Using VASP 6.6.1 and r2SCAN, we look for the thickness of a film with (110) faces at which the calculated ionisation energy of LiMgAs (half-Heusler) equals 4.666 eV, allowing a deviation of 0.006 eV. For this task, the runs have been set up at 4.4, 6.6, 8.8 and 11 Å and at no other settings.

A first run at 8.8 Å gives a value of 4.742 eV. That is above the target, but one point is not enough to know in which direction to move. A second run at 6.6 Å gives 4.725 eV.

Since the last step helped but fell short, we take a further step to 4.4 Å. The result is 4.664 eV. This lies within the tolerance of the target, so the search ends here.